This section describes a search among 9 crystals that contain magnesium for a band gap of 2.59 eV (tolerance 0.10 eV). Candidates were calculated sequentially with r2SCAN+D3(BJ) in the unnamed code. The structures employed here were taken from earlier relaxations performed with r2SCAN. Known values of mean atomic mass for the candidates are collected in the table below.

| candidate | structure | mean atomic mass (u) |
|---|---|---|
| MgCdTe2 | Cm | 98.0 |
| MgCdS2 | Cm | 50.2 |
| Mg2GeSnO6 | R3 | 33.6 |
| LaMg2TaO6 | C2/m | 46.4 |
| MgHfO3 | R-3 | 50.2 |
| MgCdTeS | Cm | 74.1 |
| Mg2Cd2TeS3 | Cm | 62.2 |
| CaMgSe2 | C2/m | 55.6 |
| MgSc2GeO6 | P2_1/c | 28.3 |

Among crystals that contain magnesium, a higher mean atomic mass has in earlier results mostly gone with a smaller band gap. The selection of candidates was guided accordingly.

The first calculation, for LaMg2TaO6, yields a band gap of 3.69 eV. This is too high, so a crystal with a higher mean atomic mass was chosen next: CaMgSe2, with a mean atomic mass of 55.6 u. It gives 2.68 eV. Its value matches the target of 2.59 eV within the tolerance, so this is the crystal being looked for.